At which pressure does the density of SiO2 (rutile) reach 4.27 g/cm³, within 0.01 g/cm³? PET-OMat-S+D3(BJ) calculations in UPET 0.3.1 answer this. Calculations are available only at the following settings: 0, 2, 4 and 8 GPa.

The search begins at 0 GPa, with a result of 4.21 g/cm³.

The result is too low, and because pressure raises the density, the next setting is 4 GPa. It yields 4.27 g/cm³. The result meets the target of 4.27 g/cm³ within the tolerance, so no further run is needed. The search took two runs.